Selecting one of the crystals of space group P-4m2 by its mean nearest-neighbour distance

The question is which of 14 crystals of space group P-4m2 reaches a mean nearest-neighbour distance of 2.58 Å to within 0.03 Å. Candidates are calculated one after another with RPBE in SIESTA. The candidates with their known mean atomic mass are as follows.

| candidate | mean atomic mass (u) |
|---|---|
| MoSiC2 | 37.01 |
| ZrHfO4 | 55.62 |
| In2SbAs | 106.58 |
| GaAlSb2 | 85.06 |
| Ge2SnPb | 117.79 |
| La2ZnAgSb4 | 117.26 |
| Hg4TeS3 | 128.27 |
| Ti3VO8 | 26.88 |
| B2PN | 16.65 |
| Y2NiPtSb2 | 112.52 |
| TaSiC2 | 58.26 |
| CdZnS2 | 60.48 |
| In2AsP | 83.88 |
| Al2PN | 24.74 |

The choice is guided by earlier results for crystals of space group P-4m2: in most of them, a higher mean atomic mass is accompanied by a larger mean nearest-neighbour distance.

1. The search starts with Al2PN, which gives 2.09 Å.
2. Since the value lies below the target, CdZnS2 is chosen for its higher mean atomic mass of 60.48 u. Its result is 2.47 Å.
3. Too low. Moving to a higher mean atomic mass, the search takes In2AsP, whose mean atomic mass is 83.88 u, and obtains 2.65 Å.

Search concluded without a match. On the results so far and the selection rule, the sought crystal should have a mean atomic mass between 60.48 u and 83.88 u, yet none of the remaining candidates falls within that interval. The closest value obtained was that of In2AsP, at 2.65 Å.